The question is at which strain along [0001] under uniaxial stress the mean nearest-neighbour distance of GePb2C (R3m) reaches 2.4227 Å, within 0.0005 Å. I answer it with r2SCAN calculations in VASP 6.6.1. My calculations are restricted to the settings -0.75, 0, +0.75 and +1.5 %, so I cannot evaluate any value in between.

My first calculation is at +1.5 %, with a result of 2.4335 Å. So far the value is too high. It is known that stretching a crystal usually moves its atoms apart. I therefore choose +0.75 % as the next setting and obtain 2.4298 Å.

A straight line through the last two runs reaches the target at about -0.69 %. The nearest available setting is -0.75 %, which gives 2.4228 Å. This is within the tolerance, so I stop here.